For K3NaS2O8 (P-3m1), we want to find the pressure at which the minimum direct gap comes to 10.755 eV, within 0.030 eV. We answer this with calculations using GLLB-SC in GPAW 26.7.0. These calculations did not relax the structures themselves. The structures had already been relaxed with PBEsol. Only the following settings are open to us for calculations: 0, 2.5, 5 and 7.5 GPa. Any answer must come from one of these.

The first run, at 0 GPa, gives 10.087 eV. With 2.5 GPa, the next run gives 10.363 eV. We chose this setting because the first run, made at one end of the range, gave a value that was too low, which leaves only the settings on one side. A linear estimate from the last two runs puts the target at about 6.1 GPa. The nearest setting we can use is 5 GPa, which gives 10.586 eV. If we draw a straight line through the last two results, it meets the target at roughly 6.9 GPa. We take the closest available setting, 7.5 GPa, and get 10.775 eV. This is within the tolerance, so we stop. In total the search needed four runs.

It helps to see all the runs side by side, so they are summarized below in the order in which they were done.

```
pressure (GPa),minimum direct gap (eV)
0,10.087
2.5,10.363
5,10.586
7.5,10.775
```